**Pressure and the lattice parameter c of In3CuAg2Au9 (P3m1)**

Calculations with PBE in Quantum ESPRESSO are used to identify the pressure that brings the lattice parameter c of In3CuAg2Au9 (P3m1) to 16.560 Å, within 0.020 Å. For this purpose, computations are limited to the values 0, 2, 4, 6 and 8 GPa.

An initial calculation at 0 GPa yields 16.967 Å.

It is known that pressure usually shortens the lattice parameters. As the value at this stage is too high, the search proceeds to 2 GPa, which gives 16.852 Å.

A linear estimate based on the last two results places the target near 7.1 GPa. The run is therefore made at 8 GPa, the closest available setting, and yields 16.567 Å.

With this result the target of 16.560 Å is met within the tolerance, and the search is complete.